The aim is to find the thickness of a hydrogen-capped film with (110) faces at which the band gap of SiGe (zinc blende) reaches 2.857 eV, to within 0.060 eV. This is answered with HSE06@PBE calculations in GPAW. Each structure had already been relaxed with PBEsol, and these calculations were performed on the resulting geometries. Only the settings 3.9, 5.9, 7.9 and 9.8 Å are available for these runs.

Run one is made at 9.8 Å and gives 1.669 eV.

Next is 7.9 Å, which gives 1.844 eV. It was chosen because the first run, at an extreme of the range, gave a value below the target, so only one side of the range was left to search.

The step helped but fell short, and so 3.9 Å, beyond it, is tried next. It gives 2.863 eV.

With this the target of 2.857 eV is met to within tolerance, and no further runs are needed.